Among 11 crystals of space group P3m1, we look for one whose Debye temperature comes to 175.94 K, with a tolerance of 10.00 K. We compute the Debye temperature candidate by candidate, using PET-MAD-S 1.6 in UPET 0.3.1.

From earlier calculations, I already know the mean nearest-neighbour distance of every candidate:

| candidate | mean nearest-neighbour distance (Å) |
|---|---|
| Nb2VCN2 | 2.17 |
| Al2CuAg | 2.64 |
| CuAuSnBi | 2.70 |
| Zn5CdTe5S | 2.59 |
| Cd3HgTe2SeS | 2.67 |
| Al3SbAsP | 2.46 |
| NaAgF2 | 2.34 |
| PdPtPbSb | 2.76 |
| MgZn2Te2Se | 2.61 |
| GaBAsP | 2.15 |
| InHgPt | 2.78 |

Earlier results for crystals of space group P3m1 show that those with a larger mean nearest-neighbour distance mostly have a lower Debye temperature. I use this to guide the choice. For the first candidate, Nb2VCN2, we obtain 772.33 K. With the result above the target, we turn to a larger mean nearest-neighbour distance. The candidate InHgPt has a mean nearest-neighbour distance of 2.78 Å and gives 125.50 K. Since the last value is too low, the next candidate is CuAuSnBi, with a smaller mean nearest-neighbour distance of 2.70 Å. We obtain 182.92 K. That is close enough to 175.94 K, and the search ends with this crystal.